## Selecting one of the films that contain platinum by its density of states near the Fermi level

The question is which of 15 films that contain platinum has a density of states near the Fermi level of 0.56 states/eV per atom, within 0.02 states/eV per atom. The density of states near the Fermi level was calculated for one candidate at a time, with r2SCAN in the unnamed code.

The table below gives the mean nearest-neighbour distance of the candidates, taken from earlier calculations.

| candidate | crystal structure | film | mean nearest-neighbour distance (Å) |
|---|---|---|---|
| HfPtGe2(010) | Pmn2_1 | 11.5 Å | 2.6075 |
| InPt3(111) | Cu3Au type | 9.2 Å | 2.7893 |
| Y2ZnPt(110) | P4/mmm | 10.1 Å | 2.9070 |
| Sc2Pt3Si2(010) | Pbam | 8.7 Å | 2.5366 |
| ScInPdPt(110) | F-43m | 6.9 Å | 2.7375 |
| AlCu3Pt4(100) | I4/mmm | 9.9 Å | 2.5793 |
| Zn2Co3Pt15(111) | – | 11 Å, Zn at the surface | 2.6890 |
| PdPtSiGe(010) | Pmc2_1 | 6.1 Å | 2.4222 |
| CoPt3(111) | – | 11 Å, Co at the surface | 2.6862 |
| PaPt3(0001) | P6_3/mmc | 7.5 Å | 2.8440 |
| ZrPtGe2(100) | Pmn2_1 | 6.1 Å | 2.6349 |
| Pt2Si3(0001) | P6_3/mmc | 18.1 Å | 2.4393 |
| Al5Ni2PtRu2(110) | P4/mmm | 8.5 Å | 2.4823 |
| NbPt8(001) | I4/mmm | 7.8 Å | 2.6919 |
| MnPt3(111) | Cu3Au type | 11.3 Å | 2.7336 |

For films that contain platinum, previous results indicate that the mean nearest-neighbour distance and the density of states near the Fermi level tend to rise together: where the mean nearest-neighbour distance is larger, the density of states near the Fermi level is mostly higher as well. This informs the order of candidates.

The first candidate is PdPtSiGe(010), with a calculated density of states near the Fermi level of 0.39 states/eV per atom. That is too low, so the next candidate should have a larger mean nearest-neighbour distance: Sc2Pt3Si2(010), at 2.5366 Å. It gave 0.45 states/eV per atom. Draw a straight line through the last two points. It reaches the target at a mean nearest-neighbour distance of roughly 2.7463 Å. ScInPdPt(110), at 2.7375 Å, is the closest match left. It gives 0.52 states/eV per atom. A linear estimate from the last two results points to a mean nearest-neighbour distance near 2.8523 Å. The closest remaining candidate is PaPt3(0001), at 2.8440 Å, which gives 0.93 states/eV per atom. Since the result is above the target, I chose a crystal with a smaller mean nearest-neighbour distance, namely InPt3(111) (2.7893 Å), which gave 0.85 states/eV per atom. I have to report that the search did not turn up the crystal. From the data collected so far, and following the selection rule, its mean nearest-neighbour distance ought to lie between 2.7375 Å and 2.7893 Å. No candidate that has not yet been tried sits in that window. For reference, the closest result was 0.52 states/eV per atom for ScInPdPt(110).